# Search over biaxial strain in the (0001) plane for a wanted mean nearest-neighbour distance of BaTiTe3 (P6_3/mmc)

Calculations with PET-MAD-S 1.6 in UPET determine the biaxial strain in the (0001) plane that brings the mean nearest-neighbour distance of BaTiTe3 (P6_3/mmc) to 2.973 Å within 0.001 Å. Calculations can be run at -2, -1, 0, +1 and +2 % and at no other settings.

First run at +2 % gives 2.989 Å.

As stretching a crystal usually moves its atoms apart, a value that is too high points to 0 %. That run gives 2.978 Å.

The last two runs, joined by a straight line, put the target near −0.9 %. At −1 %, the closest setting available: 2.973 Å.

That matches 2.973 Å within tolerance, and the search stops here, after three runs.

Each run above, listed in sequence:

```
strain (%)  mean nearest-neighbour distance (Å)
2                                         2.989
0                                         2.978
−1                                        2.973
```